This search seeks the strain along [100] under uniaxial stress for which Zn2Hg2TeSe3 (Pm) has a mean nearest-neighbour distance of 2.542 Å, with a tolerance of 0.001 Å. Each run is an LDA calculation performed in SIESTA 5.4.2. Calculations are available only at the following settings: -2.4, -1.2, 0, +1.2 and +2.4 %.

The first run, at +1.2 %, gives 2.537 Å.

The result up to this point is too low. Given that stretching a crystal usually moves its atoms apart, the setting +2.4 % is examined next. It gives 2.543 Å.

This agrees with the target of 2.542 Å within the tolerance, and the search ends after two runs.